### Searching crystals of three elements for a given longitudinal speed of sound

I look among 11 crystals of three elements for one with a longitudinal speed of sound of 5.04 km/s, within 0.10 km/s. Each candidate is calculated separately with r2SCAN in the unnamed plane-wave code.

Earlier calculations give the mean nearest-neighbour distance for each candidate, as listed here.

```
candidate	mean nearest-neighbour distance (Å)
AlCuPt (P3m1)	2.5491
Cu4SO (P-43m)	1.8868
CsRbBr2 (P4/mmm)	3.6361
NaAgTe (P4/nmm)	3.0122
Ta2RuW (P4/mmm)	2.7624
Si2GeSn (P31m)	2.4345
GaIn5P6 (P31m)	2.4751
FeCo2Ge (Heusler)	2.4694
Nb6AlIr (Pm-3)	2.6284
ZnHgSe2 (P6_3mc)	2.5091
ZrVC2 (P4/mmm)	2.2052
```

Earlier results for crystals of three elements show that those with a larger mean nearest-neighbour distance mostly have a lower longitudinal speed of sound. I use this to choose the next candidate.

I begin the search with Si2GeSn and obtain 5.74 km/s.

I need a lower value, so I go to a crystal with a larger mean nearest-neighbour distance. For Nb6AlIr, with 2.6284 Å, I get 5.91 km/s.

The rule of thumb fails for Nb6AlIr, whose result moved away from the target. Clearly mean nearest-neighbour distance does not decide everything. I continue. Since the value is too high, I move to Ta2RuW, whose mean nearest-neighbour distance is larger at 2.7624 Å. The result is 5.00 km/s.

This is the crystal I was after, which ends the search.